We want the shortest interatomic distance of Ag (fcc) to come to 2.85 Å, give or take 0.01 Å, and we look for the pressure that does this. Each run is a PBE calculation in the unnamed plane-wave code. The available settings are -2, -1, 0, 1.8, 4.2, 9, 18, 30, 45 and 60 GPa, and no others can be used for a run.

The starting run at 0 GPa comes out at 2.93 Å.

So far the result is too high. We know that pressure usually brings the atoms closer together, and this tells us which side to move to. The next setting is 18 GPa, and it gives 2.80 Å.

Drawing a straight line through the last two points, we expect the target at about 11.1 GPa. At 9 GPa, the nearest setting we can use, the result is 2.86 Å.

That is within the tolerance, and the search ends here.